Selecting from crystals with the wurtzite structure by minimum direct gap

The question is which of 9 crystals with the wurtzite structure reaches a minimum direct gap of 0.95 eV, within 0.10 eV. We answer it by calculating one candidate after the other with WC in GPAW. The crystal structures used here had been relaxed beforehand with PBEsol. For every candidate the mean atomic mass is known beforehand, and we list it below.

```
candidate,mean atomic mass (u)
BeO,13
AlSb,74
AlN,20
CdTe,120
ZnSe,72
BP,21
AlP,29
AlAs,51
CdS,72
```

Among crystals with the wurtzite structure, a higher mean atomic mass has mostly gone together with a smaller minimum direct gap in earlier results, and this guides our choice.

First we calculate BeO and find 7.45 eV.

Too high, then, and so the next candidate should have a higher mean atomic mass. We take CdTe (120 u) and find 0.68 eV.

The result is below the target. We therefore try AlSb, with a lower mean atomic mass of 74 u, and obtain 0.99 eV.

The search is finished, since this crystal comes close enough to 0.95 eV. It took three runs.